At which strain along [001] under uniaxial stress does In6AsP5 (Cm) have a uniaxial stress of -1.4 GPa? A deviation of up to 0.2 GPa is accepted. The search uses PET-MAD-S 1.6 calculations run in UPET. No runs can be made at settings other than -2, -1, +1 and +2 %.

The first run is made at -1 %. It gives -0.7 GPa. The last result was too high. It follows from physics that more stretching needs more tensile stress. The search accordingly proceeds to -2 %. The run gives -1.5 GPa. This matches the target of -1.4 GPa closely enough. The search ends.